I searched 11 crystals of space group P4/nmm that contain fluorine for a minimum direct gap of 1.90 eV, allowing 0.20 eV. The calculations were made with PBEsol in VASP, one candidate after another. The table below lists the mean atomic mass of each candidate, which was known beforehand:

```
candidate	mean atomic mass (u)
CaBrF	46.3
SrCdAsF	73.5
SrBrF	62.2
BaClF	63.9
BaBrF	78.7
BaCdPF	74.9
SrHF	35.9
BaZnAsF	74.2
SrClF	47.4
BaLiTeF	72.7
PbIF	117.7
```

In earlier results for crystals of space group P4/nmm that contain fluorine, the mean atomic masses and minimum direct gaps mostly move in opposite directions, a higher mean atomic mass going with a smaller minimum direct gap. I used this when choosing among the candidates.

Starting with BaLiTeF, I obtained a minimum direct gap of 2.55 eV.

That is too high, so I took a crystal with a higher mean atomic mass next: BaBrF, with a mean atomic mass of 78.7 u. It gave 4.69 eV.

This went against the rule of thumb: with BaBrF, the value moved further from the target. Evidently the mean atomic mass is not the only factor, and I continued. To bring the value down, the next crystal needed a higher mean atomic mass. I took PbIF, with 117.7 u, and the result was 1.80 eV.

This is the crystal I was looking for, so the search ends here.